Finding the biaxial strain in the (110) plane that gives MgF2 (rutile) a chosen minimum direct gap

At which biaxial strain in the (110) plane does the minimum direct gap of MgF2 (rutile) reach 9.102 eV, to within 0.020 eV? Calculations with HSE06 in the unnamed code answer this. Crystal structures were relaxed with r2SCAN before these calculations. Runs are possible only at 0, +1, +2 and +3 %.

First run at 0 %: the result is 9.471 eV.

Since the first run sat at the edge of the available settings and its value was too high, the remaining settings all lie on one side. Of these, +1 % is tried next and gives 9.343 eV.

The last two runs, joined by a straight line, point to about +2.9 %. The run is made at +3 %, the nearest setting, and gives 9.091 eV.

This is close enough, and the search ends.